ZnTe (wurtzite): setting the uniaxial stress by way of the strain along [11-20] under uniaxial stress

Using AM05 in VASP, we look for the strain along [11-20] under uniaxial stress that brings the uniaxial stress of ZnTe (wurtzite) to −1.42 GPa, within 0.10 GPa. What we have to work with is a fixed set of settings, namely -2, -1, +1 and +2 %.

Beginning at −1 %, the result is −0.67 GPa. The value so far is too high, and since more stretching needs more tensile stress, the next setting to try is −2 %, which gives −1.38 GPa. So we have hit the target of −1.42 GPa within the tolerance, and it took two runs in total.